We look for the biaxial strain in the (0001) plane at which LaMg2Te3F (P-6m2) has a band gap of 1.422 eV, within 0.006 eV, using PBE in Quantum ESPRESSO 7.5. We took the structures as relaxed with PBEsol and did not relax them again. We can run the calculations at 0, +0.8, +1.6 and +2.4 %, and at no other settings.

At 0 %, the first result is 1.456 eV. Since the first run already used a setting at the edge of the range and gave too high a value, only one direction is left. The run with +1.6 % gives 1.384 eV. A straight line through the two latest results hits the target at about +0.76 %. The closest setting is +0.8 %, with a result of 1.421 eV. This is within the tolerance, so the search ends here.